Which of 10 crystals of space group Imm2 has a longitudinal speed of sound of 5.673 km/s, within 0.200 km/s? The longitudinal speed of sound is calculated for one candidate at a time, with MACE-MPA-0 in MACE 0.3.16.

The mean nearest-neighbour distance of each candidate is known from earlier calculations and is listed below.

<table>
<tr><th>candidate</th><th>mean nearest-neighbour distance (Å)</th></tr>
<tr><td>CoNiMoSi6</td><td>2.35</td></tr>
<tr><td>Al3SbAsP</td><td>2.47</td></tr>
<tr><td>HfPtSe2S2</td><td>2.49</td></tr>
<tr><td>Si3GeC2</td><td>2.00</td></tr>
<tr><td>CoNi3Rh</td><td>2.47</td></tr>
<tr><td>Ti2AlAs</td><td>2.59</td></tr>
<tr><td>CoTc3</td><td>2.60</td></tr>
<tr><td>ZrHfTi2NbN5</td><td>2.17</td></tr>
<tr><td>Ga3AsP2</td><td>2.40</td></tr>
<tr><td>Zn2Hg3Te5</td><td>2.75</td></tr>
</table>

Within crystals of space group Imm2, those with a larger mean nearest-neighbour distance have mostly shown a lower longitudinal speed of sound in earlier results, and this guides the search.

1. Calculating ZrHfTi2NbN5 first gives a longitudinal speed of sound of 7.241 km/s.
2. Too high. A larger mean nearest-neighbour distance should help, so CoNiMoSi6 (2.35 Å) comes next and yields 7.098 km/s.
3. The result lies above the target. The next candidate therefore has a larger mean nearest-neighbour distance: HfPtSe2S2, at 2.49 Å, which gives 2.884 km/s.
4. A linear estimate based on the last two results points to a mean nearest-neighbour distance of about 2.40 Å, and Ga3AsP2, the nearest remaining candidate at 2.40 Å, yields 5.532 km/s.

That matches the target of 5.673 km/s, so this is the crystal that was sought.